To find which of 15 chlorine-doped crystals has a substitution energy of 3.117 eV within 0.300 eV, candidates are calculated singly with r2SCAN+D3(BJ)-ATM in the unnamed plane-wave code.

Earlier calculations give the distance to the site's neighbours for every candidate, as listed below.

```
candidate    crystal structure                                                                defect  mean distance to neighbours (Å)
PdS                     P4_2/m                                            Cl-doped, cell of 32 atoms                            2.431
Sb2TeSe2                   R3m                                            Cl-doped, cell of 35 atoms                            3.108
Mg2ZnCdO4               P4/mmm                                            Cl-doped, cell of 32 atoms                            2.437
ZrHf2S6                  P-3m1                                            Cl-doped, cell of 36 atoms                            2.676
ThO2                    I4/mmm     Cl-doped, −2% biaxial strain in the (001) plane, cell of 24 atoms                            2.571
KNbO3                     P4mm                                            Cl-doped, cell of 40 atoms                            2.457
BP                    wurtzite                                            Cl-doped, cell of 72 atoms                            2.247
Cu4O3                 I4_1/amd                                            Cl-doped, cell of 28 atoms                            2.150
Hf5Te4                    I4/m                                            Cl-doped, cell of 27 atoms                            2.795
ZrSeS                     P3m1                                            Cl-doped, cell of 27 atoms                            2.714
ZrMoS4                   P-6m2  Cl-doped, −1.6% biaxial strain in the (0001) plane, cell of 24 atoms                            2.607
AlN                   wurtzite                                            Cl-doped, cell of 72 atoms                            2.383
Cd3SeS2                   P3m1                                            Cl-doped, cell of 24 atoms                            2.766
CuAsS                     Pnma                                            Cl-doped, cell of 24 atoms                            2.528
Zn5Cd2Se2S5                R3m                                            Cl-doped, cell of 42 atoms                            2.650
```

Earlier data on chlorine-doped crystals show that the substitution energy is mostly lower where the distance to the site's neighbours is larger. This holds for chlorine-doped crystals and directs the search. The first candidate is Cl-doped Mg2ZnCdO4, with a substitution energy of 4.518 eV. Since the value is above the target, Cl-doped CuAsS is chosen for its larger distance to the site's neighbours of 2.528 Å. Its result is 0.408 eV. A straight line through the last two points suggests a distance to the site's neighbours of about 2.468 Å, so Cl-doped KNbO3, with 2.457 Å, is next. It gives 2.974 eV. This crystal satisfies the target, and no further candidates are needed.